**Setting strain along [010] under uniaxial stress so that Na4Mg2SeS3 (Fmm2) has the wanted volume per atom**

At which strain along [010] under uniaxial stress does the volume per atom of Na4Mg2SeS3 (Fmm2) reach 24.82 Å³, within 0.02 Å³? We answer this with LDA calculations in CP2K. The settings available for the runs are 0, +1.5, +3 and +4.5 %, and no others.

First setting: 0 %. Result: 24.55 Å³.
Because stretching a crystal usually gives it more volume and the current value is too low, the next setting to try is +3 %. This yields 24.82 Å³.
This meets the target of 24.82 Å³ within the tolerance. The search is complete.